Among 11 crystals of space group P3m1, we look for one with a minimum direct gap of 1.35 eV, within 0.05 eV. The minimum direct gap is calculated for one candidate at a time with optB86b-vdW in VASP 6.6.1. Before these calculations, each structure was relaxed with another method, PBE+D3(BJ). To guide the choice, the table below gives the mean atomic mass of each candidate, which is known in advance.

| candidate | mean atomic mass (u) |
|---|---|
| Al8Se7S | 50.04 |
| GaInSe2 | 85.62 |
| Bi3Te2Se | 160.19 |
| WMoSe3S | 91.46 |
| HfSnSeS3 | 78.73 |
| WMoSe2S2 | 83.64 |
| Sn4SeS7 | 64.85 |
| SnSeS | 76.58 |
| W2SeS3 | 90.47 |
| W4Te3Se5 | 126.08 |
| HfSn2Se3S3 | 83.22 |

Earlier results for crystals of space group P3m1 show that those with a higher mean atomic mass mostly have a smaller minimum direct gap. This trend guides the choice among the candidates. The first candidate is HfSn2Se3S3, whose minimum direct gap comes out at 1.10 eV. To bring the value up toward the target, we take Sn4SeS7, with a lower mean atomic mass of 64.85 u. Its result is 1.27 eV. A straight line through the last two results puts the target at a mean atomic mass of about 56.21 u. Of the candidates left, Al8Se7S comes nearest (50.04 u), and it gives 2.12 eV. No crystal turns up at the end of this search. What the calculations have shown, combined with the rule used to pick candidates, is that the right mean atomic mass should fall between 50.04 u and 64.85 u. None of the candidates still untested has a value in that interval. Among the three runs carried out, Sn4SeS7 came nearest, at 1.27 eV.